For SiSn (C2/m), we search for the share of Sn replaced by Ge that brings the density to 4.08 g/cm³. A result within 0.03 g/cm³ counts as a match. The method is PET-MAD-S 1.6, and the program is UPET. Only the following settings are possible for the runs: 0, 25, 50, 75 and 100 %.

The first result, at 25 %, is 4.35 g/cm³. The value is too high. With only one run, we do not know which direction helps. We try 50 % next and get 4.24 g/cm³. A straight line through the last two runs reaches the target at about 86 %. The nearest setting we can use is 75 %. It gives 4.08 g/cm³. This result is within the tolerance. The search took three runs in total.